## Target elastic constant C44 among crystals of space group P3m1

Calculations with PET-OMat-S in UPET are made one candidate at a time to find which of 10 crystals of space group P3m1 has an elastic constant C44 of 261.80 GPa, within 8.00 GPa.

Previously calculated values of mean nearest-neighbour distance are as follows.

\begin{tabular}{lr}
\hline
candidate & mean nearest-neighbour distance (Å) \\
\hline
TiNb2MoN4 & 2.19 \\
Si5Ge & 2.37 \\
Cu2RhIr & 2.61 \\
CdSnPbS3 & 2.85 \\
LaZnAuBi2 & 2.88 \\
Mn5HgTe4Se2 & 2.66 \\
Mg4CdS5 & 2.48 \\
Ta2W4CN5 & 2.20 \\
LiInTe2 & 2.84 \\
CuAgPt & 2.67 \\
\hline
\end{tabular}

Earlier results for crystals of space group P3m1 show that a larger mean nearest-neighbour distance mostly comes with a lower elastic constant C44. This trend guides the choice of candidates.

Candidate 1 is LiInTe2, and the result is 2.35 GPa. With the result too low, the search turns to a smaller mean nearest-neighbour distance. Ta2W4CN5, with 2.20 Å, gives 257.68 GPa. This matches the target within the tolerance, so this crystal is the one sought.